At which share of Se replaced by Te does Ga2Se3 (Cc) attain a mean nearest-neighbour distance of 2.5751 Å, within 0.0100 Å? The question was addressed by a series of PBEsol calculations in GPAW 26.7.0. The runs are restricted to the settings 0, 33.3, 66.7, 83.3 and 100 %.

The first setting tested was 66.7 %, giving 2.4866 Å. As the result lies below the target and the trend is not yet known, a second point was calculated at 83.3 %, with the result 2.5461 Å. The last step went in the right direction but not far enough, so the next run was made further on, at 100 %. It gave 2.6067 Å. Neither 83.3 % nor 100 % gives a result within the tolerance of the target, although 2.5751 Å lies between the two. No further settings are available between them. The best result is 2.5461 Å, obtained with 83.3 %, and the target corresponds to about 91 % on a straight line between the two results.